We are looking for a minimum direct gap of 0.453 eV, within 0.040 eV, among 12 crystals of space group Cm. The minimum direct gap is calculated for one crystal at a time, with r2SCAN+rVV10 in VASP 6.6.1. The structures used here were relaxed beforehand with r2SCAN+D3(BJ). To guide the choice, we use the mean atomic mass, which is known for all candidates:

```
candidate,mean atomic mass (u)
Ga5InSe6,78.11
Mo4Se7S,80.72
Al6Te2Se3S,57.17
Hf2Sn2Se5S3,90.45
Bi2Sb4Te8Se,133.65
Sn3Se5S,87.01
Ga3In3TeSe5,89.67
In4Bi2Te8Se,131.80
Ga4SeS3,56.76
In6Te2Se3S,101.09
Ga6Te2Se3S,78.54
Bi3SbTe6,151.43
```

This trend holds for crystals of space group Cm in earlier results: a higher mean atomic mass mostly comes with a smaller minimum direct gap. It helps us decide which candidate to try. The first candidate is Sn3Se5S. Its minimum direct gap comes out as 1.058 eV. Too high a result points to a higher mean atomic mass, and In4Bi2Te8Se, at 131.80 u, is calculated next, yielding 0.448 eV. This crystal fits the target, and the search is done.